### Setting the change in volume per atom of AgBr (rock salt) by pressure

At which pressure does the change in volume per atom of AgBr (rock salt) reach -7.140 %, within 0.400 %? Calculations with PBE+D3(BJ) in CP2K are used to find out. Runs can be done only at 2, 4, 6 and 8 GPa, and at no other settings.

The first run, at 8 GPa, gives -12.159 %. Run one used an extreme setting, and its value was too low. That leaves settings on one side only, and 4 GPa comes next, giving -7.252 %. This is close enough to -7.140 %, and the search ends.